## Finding the biaxial strain in the (0001) plane that gives GaS (P6_3/mmc) the wanted minimum direct gap

This part looks for the biaxial strain in the (0001) plane that gives GaS (P6_3/mmc) a minimum direct gap of 3.17 eV, within 0.03 eV. All runs use G0W0@PBE in VASP. The geometries come from an earlier relaxation with PBE+D3(BJ). The settings we can compute are limited to -2.25, -1.5, -0.75 and 0 %.

Our first run is at 0 % and gives 2.78 eV.

A first run at the outermost setting gave a value that was too low. The only way to go from there is toward the other end, so we tried −1.5 % next and got 3.17 eV.

This is close enough to the target of 3.17 eV, and the search ends after two runs.